Target: band gap of Zn2SeS (R3m) equal to 1.286 eV (tolerance 0.005 eV). Varied: strain along [1-100] under uniaxial stress. Method: PBE, VASP. No runs are provided outside the set 0, +0.75, +1.5 and +2.25 %.

A first calculation at 0 % gives 1.345 eV. After the first run, at a boundary setting, the value exceeded the target. The search continues on the one remaining side with +1.5 %, which yields 1.283 eV. This value meets the target within the tolerance, and the search is finished after two runs.